I looked for a minimum direct gap of 3.3 eV, within 0.1 eV, among 12 crystals of space group P3m1. Each candidate was calculated in turn, using HSE06 in PySCF. The structures were relaxed with r2SCAN before these calculations.

For guidance I used the mean atomic mass, which is known for all of them:

| candidate | mean atomic mass (u) |
|---|---|
| LaScO3 | 46.37 |
| ZnHg2S3 | 93.79 |
| Cd4TeSe2S | 95.91 |
| GaIn3N4 | 58.78 |
| Cd2HgTe3 | 134.70 |
| SiGe | 50.36 |
| ScGaN2 | 35.67 |
| InAlSb2 | 96.33 |
| Zn3HgTe4 | 113.39 |
| Cd3TeSe2 | 103.80 |
| Si3Ge | 39.22 |
| YScGaN3 | 40.93 |

Earlier results for crystals of space group P3m1 show that those with a higher mean atomic mass mostly have a smaller minimum direct gap. I used that to pick the next candidate. I started with SiGe, which gave 1.0 eV. The result was below the target. So I went to a lower mean atomic mass and chose ScGaN2 (35.67 u). That gave 3.3 eV. That matches 3.3 eV within the tolerance. This is the one. It took two runs.